We determine the biaxial strain in the (100) plane at which the volume per atom of ZrTi3Si4 (Cmc2_1) reaches 15.22 Å³ to within 0.06 Å³, using r2SCAN calculations in the unnamed code. Runs are available exclusively at -3, -1.5, 0, +1.5 and +3 %, and no intermediate settings were examined.

An initial run at 0 % yields 15.54 Å³. The present value is too high. Because stretching a crystal usually gives it more volume, the appropriate next setting is -1.5 %, and this yields 15.24 Å³. Agreement with 15.22 Å³ is thus achieved within the tolerance, concluding the search after two runs.